Which of the crystals of space group P-43m has the bulk modulus I need

This page records a search among 9 crystals of space group P-43m for a bulk modulus of 76 GPa (tolerance 7 GPa). Calculations were done one by one with PET-OMat-S in UPET 0.3.1. I collected the mean nearest-neighbour distance of the candidates from earlier calculations in this table:

| candidate | mean nearest-neighbour distance (Å) |
|---|---|
| ZnBe3Se4 | 2.29 |
| Al4AsP3 | 2.40 |
| V4Co4Si3Sn | 2.36 |
| Mg4Se3S | 2.53 |
| Si3C5 | 1.74 |
| Ti4Pd3PtGe4 | 2.58 |
| Zn4TeSe3 | 2.52 |
| Si7Ge | 2.38 |
| Co4OsN4 | 1.94 |

The choice follows a trend seen earlier among crystals of space group P-43m, where a larger mean nearest-neighbour distance mostly goes with a lower bulk modulus. The first candidate is V4Co4Si3Sn, and its bulk modulus comes out as 174 GPa. To bring the value down I chose Mg4Se3S, with a larger mean nearest-neighbour distance (2.53 Å). It gives 47 GPa. Linear estimate: mean nearest-neighbour distance of about 2.49 Å. Nearest candidate left: Zn4TeSe3 (2.52 Å), result 51 GPa. That is too low, so next is a crystal with a smaller mean nearest-neighbour distance: Al4AsP3, with 2.40 Å. It gives 79 GPa. That is close enough to 76 GPa, so the search ends with this crystal.